Solution: tuning the band gap of OsSbS (P2_1/c) through the strain along [100] under uniaxial stress

Here I determine the strain along [100] under uniaxial stress at which OsSbS (P2_1/c) reaches a band gap of 0.963 eV, within 0.009 eV, by calculation with PBEsol in VASP. I can only carry out calculations at 0, +1.5, +3 and +4.5 % and at no other setting.

The first run, at 0 %, gives 1.146 eV. Starting from the extreme setting gave a value that is too high, so I move inward to +3 %. The result is 1.046 eV. The straight line through the last two runs crosses the target at about +5.5 %. I therefore calculate at +4.5 %, the nearest setting, which yields 0.967 eV. With this I have met the target of 0.963 eV after three runs.